At which biaxial strain in the (0001) plane does the density of GaInSbAs (R3m) reach 5.814 g/cm³, within 0.020 g/cm³? This is answered by calculations with LDA in GPAW. Only the settings -2, -1, 0, +1 and +2 % can be computed.

The first run, at −2 %, gives 5.888 g/cm³. The value so far is too high. Since stretching a crystal usually lowers its density, the next setting is −1 %, which gives 5.808 g/cm³. This agrees with the target of 5.814 g/cm³ to within the tolerance, which ends the search after two runs.